**Dependence of the band gap of Sb2TeSe2 (R-3m) on share of Se replaced by S**

The question was at which share of Se replaced by S the band gap of Sb2TeSe2 (R-3m) comes to 0.610 eV, within 0.040 eV. We answered it with PBE+D3(BJ) calculations in the unnamed plane-wave code. Only the settings 0, 25, 50, 75 and 100 % can be computed.

A first calculation at 50 % yielded 0.382 eV.

The value was too low, but one run cannot show the direction. We therefore ran a second calculation at 0 % and obtained 0.154 eV.

From the last two runs, a linear estimate puts the target at about 100 %. The run at the nearest setting, 100 %, yielded 0.700 eV.

A straight line through the last two runs reaches the target at about 84 %. The nearest available setting is 75 %, which gave 0.497 eV.

The search ends without a suitable setting. The neighbouring settings 75 % and 100 % bracket the target of 0.610 eV. Both results lie outside the tolerance. The nearer result is 0.700 eV, obtained at 100 %. Linear interpolation places the target at about 89 %.